This section determines the biaxial strain in the (0001) plane at which the minimum direct gap of WSe2 (P6_3/mmc) equals 1.50 eV to within 0.01 eV, using PBE+D3(BJ) calculations in VASP. The available runs are restricted to -0.5, 0, +0.5 and +1 %, and no intermediate settings can be computed.

At 0 %, the first calculation yields 1.56 eV.

As the result is too high and its dependence on the setting is not yet known, a second run follows at +1 %, which yields 1.44 eV.

From a linear estimate based on the last two runs, the target lies at about +0.50 %. The next run is therefore made at +0.5 %, the nearest available setting, and gives 1.50 eV.

Since this is within the tolerance, the search terminates here, having required three runs.